At which pressure does the volume per atom of PtIr5W6 (Pmm2) come to 14.693 Å³, within 0.020 Å³? To answer this, PBE calculations are run in CP2K 2026.2 at several settings. Calculations are possible at 0, 2.5, 5 and 10 GPa. Settings in between these values are not covered.

The search starts at 0 GPa, where the result is 15.103 Å³. The next setting follows from the fact that pressure lowers the volume per atom. Since the value so far is too high, the run is made at 2.5 GPa, and the result is 14.992 Å³.

The last two results define a straight line that reaches the target at about 9.2 GPa. Since the closest setting available is 10 GPa, the next run uses it and gives 14.684 Å³. This result is within the tolerance, so the search ends here.